Finding the biaxial strain in the (001) plane that gives Ti2C (Fd-3m) a chosen volume per atom

The question is which biaxial strain in the (001) plane gives Ti2C (Fd-3m) a volume per atom of 12.44 Å³, with a tolerance of 0.02 Å³. Runs with GFN1-xTB in tblite 0.8.0 settle it. The calculations cover only the settings -3, -2, -1 and 0 %.

We begin at 0 % and obtain 12.68 Å³. The value so far is too high. Since stretching a crystal usually gives it more volume, the next run moves to −2 %, which gives 12.43 Å³. This lies within the tolerance, and the search ends after two runs.